## The substitution energy of silicon-doped crystals: finding a suitable crystal

Which of 10 silicon-doped crystals has a substitution energy of -1.2 eV, within 0.1 eV? To answer this, we calculate the substitution energy of one candidate after another with PET-OMat-S in UPET.

The table below lists the change in volume per atom of the candidates, as obtained in earlier calculations.

```
candidate  crystal structure                                                                defect  change in volume (%)
GaIn3P4                  R3m                                            Si-doped, cell of 32 atoms                  -0.2
AlBP2                  P-4m2                                            Si-doped, cell of 32 atoms                   0.3
NbAl10Mo                 R-3                                            Si-doped, cell of 48 atoms                  -0.4
B3PN2                   P3m1                                            Si-doped, cell of 24 atoms                  -0.5
GaInTe2               I4/mcm                                            Si-doped, cell of 32 atoms                   0.4
In2SbP                  P3m1  Si-doped, +0.5% biaxial strain in the (0001) plane, cell of 36 atoms                  -0.6
Ga3AlAs4               P-4m2     Si-doped, +1% biaxial strain in the (001) plane, cell of 32 atoms                  -0.2
Na3AsS4                I-43m                                            Si-doped, cell of 32 atoms                  -0.7
LiMgP           half-Heusler                                            Si-doped, cell of 48 atoms                   0.6
Ta2AsP                  Imm2                                            Si-doped, cell of 36 atoms                   0.4
```

The choice is guided by a tendency seen in earlier results for silicon-doped crystals: a larger change in volume per atom mostly goes with a higher substitution energy.

We begin with Si-doped LiMgP, for which the calculation gives 2.7 eV.

Since the value is too high, the next candidate should have a smaller change in volume per atom. We choose Si-doped Na3AsS4 (-0.7 %), which gives -1.2 eV.

The value is within the tolerance of the target, and this crystal is the one sought.